**Selecting from films with (111) faces by ionisation energy**

Using PBEsol in Quantum ESPRESSO 7.5, candidates from 10 films with (111) faces are calculated one after another to find an ionisation energy of 4.305 eV, within 0.200 eV. Earlier calculations give the band gap of each candidate, as listed below.

```
candidate	crystal structure	film	band gap (eV)
CaCl2(111)	fluorite	11.5 Å	5.0
CdF2(111)	fluorite	15.6 Å	3.0
Rb2Se(111)	antifluorite	4.6 Å	1.7
Ag8SO3(111)	–	11 Å, S at the surface	0.6
KNa3O2(111)	–	13 Å, K at the surface	0.6
SrF2(111)	fluorite	16.6 Å	6.5
CaICl(111)	–	8 Å, I at the surface	4.2
Si3Cl(111)	–	9 Å, H-capped, Cl at the surface	0.8
Sr3Cl2F4(111)	–	10 Å, Cl at the surface	5.4
Na2PtH6(111)	Fm-3m	12.5 Å	3.6
```

Earlier results for films with (111) faces show that those with a larger band gap mostly have a higher ionisation energy, and this guides the choice.

First in line is KNa3O2(111), whose ionisation energy is 1.646 eV. This is too low, so a crystal with a larger band gap is next: CdF2(111), with 3.0 eV. It gives 8.244 eV. The last two results, joined by a straight line, point to a band gap near 1.6 eV. Next is Rb2Se(111), whose band gap of 1.7 eV is closest, and it gives 3.053 eV. Based on the results so far and the selection rule, the crystal sought should have a band gap between 1.7 eV and 3.0 eV. None of the candidates not yet tried lies there, so the search closes after three runs without a match. The closest computed value belonged to Rb2Se(111): 3.053 eV.